Determination of the biaxial strain in the (0001) plane yielding a specified minimum direct gap for Mn2SeS (R-3m)

The question is at which biaxial strain in the (0001) plane the minimum direct gap of Mn2SeS (R-3m) comes to 0.63 eV, within 0.01 eV. It was answered by calculations with PBEsol using VASP. No settings other than 0, +1.5, +3 and +4.5 % can be used in the calculations.

The first run, at +3 %, gave 0.70 eV. The result exceeds the target. Since one run cannot indicate the direction, a further run was made at +4.5 %, which yielded 0.77 eV. A straight line through the last two runs reaches the target at about +1.5 %. The nearest available setting, +1.5 %, gave 0.63 eV. This lies within the tolerance, and the search was ended after three runs.